The aim was a density of states near the Fermi level of 0.244 states/eV per atom for BaCu4As2 (R-3m), with a tolerance of 0.004 states/eV per atom, reached by varying the biaxial strain in the (0001) plane. All runs were done in VASP 6.6.1 at the r2SCAN level. Runs were available for -1.6, -0.8, 0, +0.8 and +1.6 %, and only for these.

The run at +1.6 % came first and yielded 0.181 states/eV per atom. The value from the first run was too low. That run had used an extreme setting, so all remaining settings lay on one side of it, and 0 % came next, giving 0.220 states/eV per atom. Taking a straight line through the previous two runs, the target lay at about −0.98 %. −0.8 % was the nearest setting available and gave 0.244 states/eV per atom. This was within the tolerance, and the search ended after three runs.